Goal: a mean nearest-neighbour distance of 2.6730 Å (within 0.0006 Å) for Sr2Hf2SiCl5 (Immm), reached by changing the biaxial strain in the (010) plane. Calculations were done with PBEsol in GPAW 26.7.0. Only the settings -0.5, 0, +0.5 and +1 % were available for the runs.

At 0 %, the first calculation gave 2.6648 Å.
Because stretching a crystal usually moves its atoms apart and the last result was too low, the next setting followed directly: +0.5 %. Its run gave 2.6688 Å.
A linear estimate from the last two runs gave about +1.02 %. At +1 %, the nearest available setting, the result was 2.6728 Å.
It lay within the tolerance, and the search stopped there.

All runs described above are listed below in the order in which they were made.

| strain (%) | mean nearest-neighbour distance (Å) |
|---|---|
| 0 | 2.6648 |
| 0.5 | 2.6688 |
| 1 | 2.6728 |